I want to find the biaxial strain in the (0001) plane at which the density of LuRuB (P-62m) reaches 11.822 g/cm³, within 0.020 g/cm³, using PET-OMAD-S calculations in UPET. The settings open to me are -2, -1, 0, +1 and +2 %, and nothing else.

First setting tried: 0 %. Result: 11.626 g/cm³. Result is too low. From physics, stretching a crystal usually lowers its density. Next I ran -2 %, and it gave 11.816 g/cm³. Close enough to 11.822 g/cm³. Search done.